### Target density for ZnSnO3 (R32): a search over pressure

Here the pressure is varied until the calculated density of ZnSnO3 (R32) lies within 0.030 g/cm³ of 7.159 g/cm³. All runs use PBEsol in GPAW. Calculations are limited to a fixed set of settings, namely 0, 5, 10 and 15 GPa.

The search begins at 0 GPa, where the calculation gives 6.788 g/cm³. It is known that pressure raises the density. With the value so far too low, the workflow continues on the side this indicates and calculates 10 GPa, which yields 7.149 g/cm³. Since the result falls inside the tolerance, the search is complete after two runs.